The target is a net spin moment per atom of 2.70 μB, within 0.09 μB, and the candidates are 10 films with (001) faces that contain iron. Calculations with PBEsol in VASP are run for one candidate after another.

The following table gives the density of states near the Fermi level of the candidates, as obtained in earlier calculations.

```
candidate        crystal structure                     film  DOS within 0.2 eV of the Fermi level (states/eV per atom)
Fe2Si(001)                  I4/mmm                   13.2 Å                                                      0.926
Fe3Ni2(001)                   Immm                    6.6 Å                                                      1.021
Mn4Fe9Pd2(001)                   –  13 Å, Pd at the surface                                                      1.171
FeTe2(001)                    Pnnm                    7.7 Å                                                      0.457
Fe2Co(001)                       –  12 Å, Fe at the surface                                                      0.873
CrAl2FeGe2(001)              P-4m2                   23.0 Å                                                      0.537
FeB4(001)                     Pnnm                    6.0 Å                                                      0.285
Fe4Co(001)                  I4/mmm                    7.0 Å                                                      1.183
Fe(001)                        bcc                    4.3 Å                                                      1.204
Ta2FeNiB4(001)                   –   8 Å, Fe at the surface                                                      0.481
```

The choice of candidates is guided by earlier results for films with (001) faces that contain iron: there, a higher density of states near the Fermi level mostly comes with a larger net spin moment per atom.

For the first candidate, Mn4Fe9Pd2(001), the calculation gives 1.67 μB. To bring the value up, the next candidate should have a higher density of states near the Fermi level. The choice is Fe(001), at 1.204 states/eV per atom, which gives 2.76 μB. This crystal is the one that was looked for, so the search ends here.